Target: a bulk modulus of 195 GPa, within 6 GPa, among 11 crystals that contain aluminium. Each candidate is calculated in turn with MACE-MPA-0 in MACE 0.3.16. The formation energy of each candidate is known from earlier calculations:

<table>
<tr><th>candidate</th><th>structure</th><th>formation energy (eV/atom)</th></tr>
<tr><td>ScZr3Al12</td><td>P4mm</td><td>−0.459</td></tr>
<tr><td>AlSe</td><td>rock salt</td><td>−0.434</td></tr>
<tr><td>AlGa2InSb4</td><td>R3m</td><td>−0.141</td></tr>
<tr><td>TaNbAl2O8</td><td>P2</td><td>−2.996</td></tr>
<tr><td>Al2In2Sb2PN</td><td>P3m1</td><td>−0.121</td></tr>
<tr><td>MgTiAl2O6</td><td>P4/mmm</td><td>−2.483</td></tr>
<tr><td>Al2Co</td><td>I4/mmm</td><td>−0.415</td></tr>
<tr><td>Y6ScAlN8</td><td>P2/m</td><td>−1.588</td></tr>
<tr><td>MgAl2N2</td><td>R-3m</td><td>−0.957</td></tr>
<tr><td>Al2Ga6As7P</td><td>Cm</td><td>−0.396</td></tr>
<tr><td>Al8CoNi7</td><td>Pmmm</td><td>−0.650</td></tr>
</table>

In crystals that contain aluminium, earlier results link a higher formation energy mostly to a lower bulk modulus. This trend guides which candidate comes next.

First, MgAl2N2 is calculated: 157 GPa.

Since the value falls short of the target, Y6ScAlN8 follows, with a lower formation energy (−1.588 eV/atom) and a result of 165 GPa.

The result is too low. Next is MgTiAl2O6, whose formation energy is lower (−2.483 eV/atom), giving 192 GPa.

This crystal satisfies the target within tolerance and is the one sought.